Looking through crystals that contain germanium for a given volume per atom

Among 9 crystals that contain germanium, we want the one that reaches a volume per atom of 13.5 Å³, within 0.5 Å³. We compute the volume per atom with LDA in VASP 6.6.1, one crystal after another.

We already know the mean atomic mass of every candidate, so we list it here:

| candidate | structure | mean atomic mass (u) |
|---|---|---|
| K2Ge2Se5 | C2/c | 69 |
| Ge2As2Te5 | P-3m1 | 104 |
| Ge2SeS | P4/mmm | 64 |
| SiGe6Sn | Cm | 73 |
| Mg2SiGeO6 | R3 | 25 |
| YGeSbSe4 | I-4m2 | 86 |
| SiGe7 | P-4m2 | 67 |
| ZrGeO3 | cubic perovskite | 42 |
| Si3Ge2SnC2 | P3m1 | 47 |

Here the mean atomic mass helps us. For crystals that contain germanium, earlier results show that a higher mean atomic mass mostly means a larger volume per atom, so we pick candidates accordingly. We try YGeSbSe4 first and find 25.1 Å³. That lands too high. We choose Si3Ge2SnC2, which has a lower mean atomic mass of 47 u, and get 16.7 Å³. If we draw a straight line through the last two points, the target sits near a mean atomic mass of 32 u. The closest remaining candidate is Mg2SiGeO6, at 25 u, and it gives 9.1 Å³. The linear estimate from our last two results points to a mean atomic mass of about 38 u. We take ZrGeO3, nearest at 42 u, and get 13.4 Å³. This crystal meets 13.5 Å³, and we need to look no further.